Calculations with LDA in VASP 6.6.1 are used to find the thickness of a film with (110) faces at which the ionisation energy of InSb (zinc blende) comes to 4.77 eV, allowing a deviation of 0.01 eV. Only the settings 4.6, 6.8, 9.1 and 11.4 Å are accessible to calculation.

A first calculation at 4.6 Å yields 4.97 eV. A value that is too high at the extreme setting used first confines the search to one side. Accordingly, the next run is made at 6.8 Å and gives 4.77 eV. The deviation from the target is within the tolerance, and the search ends here.